Matching a required formation energy within crystals of space group Pmmn

Among 12 crystals of space group Pmmn, we look for one whose formation energy equals -0.72 eV/atom within 0.10 eV/atom. GPAW calculates the formation energy at the PBEsol level for one candidate at a time. The following table gives the mean nearest-neighbour distance of the candidates, taken from earlier calculations.

```
candidate  mean nearest-neighbour distance (Å)
Al4CuIr                                  2.507
Cs3AgGe4                                 2.944
Ni3Sb                                    2.552
NaCd                                     3.128
Cs3AuGe4                                 2.949
V2O5                                     1.691
Ta2O5                                    1.921
Nb2O5                                    1.843
Ta2S5                                    2.266
SrCu2O3                                  2.012
TaNi3                                    2.501
PdSi                                     2.467
```

Earlier results show a trend within crystals of space group Pmmn. A larger mean nearest-neighbour distance mostly comes with a higher formation energy, which points to the next candidate.

The first candidate is Ta2O5, with a formation energy of -2.85 eV/atom. Below target. Next comes Cs3AgGe4, with a larger mean nearest-neighbour distance (2.944 Å), and the result is -0.23 eV/atom. Above target. Next comes Ni3Sb, with a smaller mean nearest-neighbour distance (2.552 Å), and the result is -0.19 eV/atom. Ni3Sb breaks the rule of thumb and moves the value away from the target. Other factors besides mean nearest-neighbour distance clearly matter, so the search proceeds. To bring the value down, we pick a crystal with a smaller mean nearest-neighbour distance, Ta2S5 at 2.266 Å. It gives -0.68 eV/atom. This crystal meets the target of -0.72 eV/atom, so the search ends after four runs.